Using r2SCAN in VASP 6.6.1, the band gap is calculated candidate by candidate until one of the 13 crystals that contain zinc comes within 0.100 eV of 2.691 eV. Before these calculations, the crystal structures had been relaxed with PBEsol.

Known values of mean atomic mass for all candidates are listed here.

| candidate | structure | mean atomic mass (u) |
|---|---|---|
| ZnGeAs2 | R3m | 72.0 |
| La2TiZnO6 | Fm-3m | 48.7 |
| Zn5CdO6 | R3 | 44.6 |
| ZnAl | Cmmm | 46.2 |
| Zn3CdTe2SeS | Amm2 | 84.3 |
| Mg2Zn3SeS4 | R3m | 45.2 |
| KZnAs | P6_3/mmc | 59.8 |
| Zn2SiSnO6 | R3 | 37.4 |
| ZnGa2S4 | Ama2 | 47.6 |
| LaZn5 | P6/mmm | 77.6 |
| Mg4ZnCd3Te8 | R3m | 95.0 |
| ZnCdHgSe3 | C222 | 102.5 |
| MgZnO2 | Pc | 30.4 |

Among crystals that contain zinc, a higher mean atomic mass has mostly gone with a smaller band gap in earlier results, and the search uses this as a guide. For ZnAl, the first candidate, the result is 0.000 eV. Since the value is below the target, a candidate with a lower mean atomic mass is chosen: Zn2SiSnO6, at 37.4 u. Its result is 3.038 eV. The last two results, joined by a straight line, point to a mean atomic mass near 38.4 u. Next is Zn5CdO6, whose mean atomic mass of 44.6 u is the closest remaining. The result is 0.907 eV. Search result: no match. Based on the results so far and the rule that guided the search, the wanted crystal should have a mean atomic mass between 37.4 u and 44.6 u, but none of the untried candidates falls in that range. The closest value came from Zn2SiSnO6, at 3.038 eV.